# The lattice parameter c of Co3Ni2Pd5 (P3m1) as a function of pressure: locating a target value

We look for the pressure that brings the lattice parameter c of Co3Ni2Pd5 (P3m1) to 21.27 Å, allowing a tolerance of 0.01 Å. The calculations use PBE in VASP. Since calculations could be done at 0, 2.5, 5 and 7.5 GPa only, the question must be answered among these values.

The search opens with a run at 5 GPa, which gives 21.18 Å. With the value too low, the relevant fact is that pressure usually shortens the lattice parameters. Accordingly the next run uses 0 GPa, giving 21.37 Å.

From a straight line through the two latest points, the target should lie at roughly 2.6 GPa. A run at 2.5 GPa, the nearest setting to this, yields 21.27 Å. The result is therefore acceptable and no further runs are needed.

All of the calculations mentioned so far appear below, listed in the order in which they were run.

| pressure (GPa) | c (Å) |
|---|---|
| 5 | 21.18 |
| 0 | 21.37 |
| 2.5 | 21.27 |